The aim is to find the strain along [0001] under uniaxial stress at which MoSe2 (R3m) has a density of 7.068 g/cm³, to within 0.010 g/cm³. Each run uses PET-OMat-S+D3(BJ) in UPET. Only the settings -2, -1, 0, +1 and +2 % can be computed.

At 0 %, the starting point, the result is 7.129 g/cm³. It is established that stretching a crystal usually lowers its density. With the value so far too high, the search continues at +2 %. The result is 7.010 g/cm³. A linear estimate from the last two results puts the target near +1.0 %. The closest setting available, +1 %, gives 7.070 g/cm³. This is within the tolerance, and the search ends.